A search over pressure for a given volume per atom in MgTiO3 (R-3)

The aim here is a volume per atom of 10.06 Å³ for MgTiO3 (R-3), accurate to 0.03 Å³, and the setting to vary is the pressure. All runs use PET-MAD-S 1.6 in UPET. The calculations are limited to a fixed set of settings, namely 0, 2.5, 5 and 10 GPa, and no values in between are available.

We begin at 0 GPa and obtain 10.22 Å³. The value so far is too high. Since pressure lowers the volume per atom, the next setting should lie on the side this indicates, and so we take 5 GPa, which gives 9.94 Å³. Treating the last two runs as lying on a straight line, the target falls at about 2.9 GPa. At 2.5 GPa, the nearest available setting, we find 10.07 Å³. That meets the tolerance, and we can stop after three runs.